**The density of crystals that contain tellurium: a screening for a target value**

Out of 10 crystals that contain tellurium, one is sought whose density equals 5.9 g/cm³ within 0.1 g/cm³. The density is computed candidate by candidate with PET-OMat-S in UPET.

The candidates and their known mean atomic masses are listed below.

\begin{tabular}{lrr}
\hline
candidate & structure & mean atomic mass (u) \\
\hline
YAgTe2 & P-42\_1m & 113.0 \\
AlGaInTe3 & C2/m & 99.1 \\
NaLiCu2Te2 & P-3m1 & 68.7 \\
Zn2Cd2TeS3 & Pmm2 & 72.4 \\
NaLiBi2Te4 & Pmma & 119.8 \\
Cd2TeS & P-4m2 & 96.1 \\
Ag2As2Te3S3 & Cm & 84.5 \\
Ca3SiTe & P-6m2 & 55.2 \\
Ca4Te3S & Pm-3m & 71.9 \\
Cd4TeS3 & P-43m & 84.2 \\
\hline
\end{tabular}

In crystals that contain tellurium, the density has mostly increased with the mean atomic mass in earlier results. The search relies on this tendency when choosing candidates.

1. The search starts with Zn2Cd2TeS3, which gives 4.8 g/cm³.
2. Since the result is too low, a candidate with a higher mean atomic mass is chosen. Cd2TeS has a mean atomic mass of 96.1 u and gives 5.2 g/cm³.
3. This result is too low. A crystal with a higher mean atomic mass is taken next. This is YAgTe2, with a mean atomic mass of 113.0 u, and it gives 6.3 g/cm³.
4. The result is above the target. Moving to a lower mean atomic mass leads to AlGaInTe3, whose mean atomic mass is 99.1 u. The calculation gives 5.9 g/cm³.

This is the crystal that was looked for. No further candidate needs to be examined.